Calculations with PET-OMAD-S, run in UPET, are used to find the share of Cr replaced by Mo that brings the transverse speed of sound of Cr (bcc) to 3.19 km/s, allowing 0.03 km/s either way. Any answer has to come from a short list, since runs are available at 0, 25, 50, 75 and 100 % and nowhere in between.

The first run, at 100 %, gives 2.98 km/s.

The search began at an extreme setting, and the result came out too low. That leaves settings on one side only. Trying 50 % next gives 3.13 km/s.

A straight line through the last two runs reaches the target at about 30 %. The nearest available setting is 25 %, which gives 3.27 km/s.

The search ends without a match. The target of 3.19 km/s lies between the results for 25 % and 50 %, which are neighbouring settings, but neither comes within the tolerance. The closer of the two is 50 %, at 3.13 km/s, and a straight line between the two results would reach the target at about 39 %.